A crystal with a chosen volume per atom, picked from crystals of two elements

Target: a volume per atom of 19.78 Å³, within 0.70 Å³. Candidates: 14 crystals of two elements. Each is calculated in turn with TPSS in VASP. For every candidate, the mean atomic mass is already known. It is listed below.

| candidate | structure | mean atomic mass (u) |
|---|---|---|
| YSe | rock salt | 83.9 |
| AlFe3 | Fm-3m | 48.6 |
| TiAl3 | Cu3Au type | 32.2 |
| CO2 | Fd-3m | 14.7 |
| AlSb | Pa-3 | 74.4 |
| Ge3N4 | Fd-3m | 39.1 |
| BaI2 | fluorite | 130.4 |
| CdAg | CsCl type | 110.1 |
| TiN | P6_3/mmc | 30.9 |
| InAg | CsCl type | 111.3 |
| ZnS | wurtzite | 48.7 |
| CaSn3 | Cu3Au type | 99.1 |
| Ti3Zn | Cu3Au type | 52.2 |
| LiI | rock salt | 66.9 |

Trend for crystals of two elements: higher mean atomic mass, mostly larger volume per atom. Used to guide the search.

The search starts with TiAl3. The result is 15.47 Å³. That is too low. So the next candidate has a higher mean atomic mass: AlFe3, with 48.6 u. It gives 11.53 Å³. The result for AlFe3 moved away from the target, against the rule of thumb. So the mean atomic mass is not all that counts. The search goes on. We are below the target. Next is YSe, with a higher mean atomic mass of 83.9 u. Its result is 23.87 Å³. A straight line through the last two results puts the target at a mean atomic mass of about 72.2 u. Of the candidates left, AlSb comes nearest, with 74.4 u. It gives 27.03 Å³. The rule of thumb fails for AlSb. Its result lies further from the target. Other things than the mean atomic mass matter too. Search continues. With the value too high, a lower mean atomic mass is sought, and ZnS (48.7 u) is selected. It returns 20.04 Å³. This is the crystal searched for. The search ends.